## Identifying a crystal among films that contain zinc with a required ionisation energy

The aim is to find, among 10 films that contain zinc, a crystal whose ionisation energy is 6.34 eV to within 0.05 eV. Candidates are calculated one after another using LDA in Quantum ESPRESSO. For each candidate, the band gap has already been calculated. These values are as follows.

| candidate | crystal structure | film | band gap (eV) |
|---|---|---|---|
| MgZn4S5(11-20) | R3m | 5.7 Å | 2.385 |
| Mg2ZnO3(100) | P2_1/m | 5.1 Å | 1.023 |
| ZnCd2Te2S(010) | Imm2 | 4.3 Å | 1.187 |
| Zn3Hg2Te4Se(010) | Imm2 | 6.5 Å | 0.718 |
| Zn4CdSe5(100) | I-4m2 | 4.0 Å | 2.030 |
| Zn2AsBr(11-20) | R3m | 6.1 Å | 1.389 |
| Zn3SeS2(010) | Cc | 17.2 Å | 2.028 |
| ZnGeN2(100) | Pna2_1 | 5.4 Å | 1.536 |
| LiZnSb(11-20) | P6_3mc | 4.3 Å | 0.935 |
| ZnS(11-20) | R3m | 3.7 Å | 2.986 |

Among films that contain zinc, a larger band gap has in earlier results mostly gone together with a higher ionisation energy. The search makes use of this tendency. The first result, for Zn3SeS2(010), is 6.02 eV. The result is too low, so a crystal with a larger band gap is taken next: MgZn4S5(11-20), with a band gap of 2.385 eV. It gives 6.14 eV. On a linear estimate from the last two results, a band gap of roughly 2.980 eV is required. The nearest remaining candidate is ZnS(11-20), at 2.986 eV, which yields 6.37 eV. This is the crystal that was sought, and the search ends here.